The task is to find the biaxial strain in the (100) plane that gives Rb6Br5Cl (C2/m) a minimum direct gap of 5.264 eV, to within 0.006 eV. The runs use HSE06@PBE in GPAW. A relaxation with r2SCAN preceded these calculations and fixed the structures. Calculations are available only at the following settings: -1, -0.5, 0, +0.5 and +1 %.

We start at 0 % and obtain 5.297 eV.

The result exceeds the target. A second run at -0.5 %, needed to find the direction, yields 5.335 eV.

The last two runs, joined by a straight line, point to about +0.43 %. The run at +0.5 %, the nearest setting, gives 5.260 eV.

Here the result meets the tolerance, and the search ends.